This search looked for the biaxial strain in the (001) plane that brought the density of TiGeO4 (Cmmm) to 5.09 g/cm³, with a tolerance of 0.01 g/cm³, using PBE in VASP. Only the settings -1.6, -0.8, 0, +0.8 and +1.6 % were available for the runs.

Starting at 0 %, the calculated value was 4.98 g/cm³. At this point the result was too low. It is known that stretching a crystal usually lowers its density. The search therefore moved to -1.6 %, which gave 5.09 g/cm³. This value was accepted as within the tolerance, which ended the search.